### Strain normal to the plane of Te2H3C4NO (P-1) as a function of biaxial strain in the (010) plane

The biaxial strain in the (010) plane is varied until the strain normal to the plane of Te2H3C4NO (P-1) equals 1.211 % to within 0.100 %. Each run is a calculation with r2SCAN+D3(BJ) in the unnamed code. Runs can be carried out at -2, -1, +1 and +2 % only.

At -1 %, the starting point, the calculation returns 0.628 %.

The present value is too low. As a crystal that is stretched in a plane usually gets thinner across it, the appropriate next setting is -2 %. The calculation at this setting gives 1.198 %. This is sufficiently close to 1.211 %, and the search concludes at this point.